## Lattice parameter a of YNbO4 (P-4m2) as a function of pressure

The pressure is sought at which the lattice parameter a of YNbO4 (P-4m2) comes to 3.57 Å, to within 0.01 Å. Runs use PBE with Quantum ESPRESSO. The entries for this crystal cover 0, 4, 8, 12 and 16 GPa and no other settings.

At 0 GPa, the starting point, the result is 3.59 Å.

The value so far is too high. Since pressure usually shortens the lattice parameters, the next run uses 8 GPa, which gives 3.55 Å.

A straight line through the last two runs reaches the target at about 4.0 GPa. The nearest available setting, 4 GPa, gives 3.57 Å.

This value is close enough to 3.57 Å, so no further runs are needed. Total: three runs.